### Finding the pressure that gives ZnHgS2 (P3m1) a chosen density

The density of ZnHgS2 (P3m1) is to be brought to 6.274 g/cm³, within 0.010 g/cm³, by choosing the pressure. Stillinger-Weber calculations in LAMMPS are used. Calculations are available only at 0, 1, 2 and 3 GPa.

At 0 GPa, the first result is 6.140 g/cm³.

The result so far was too low. Since pressure raises the density, the next run used 2 GPa. It gave 6.275 g/cm³. This is close enough to the target. The search took two runs in all.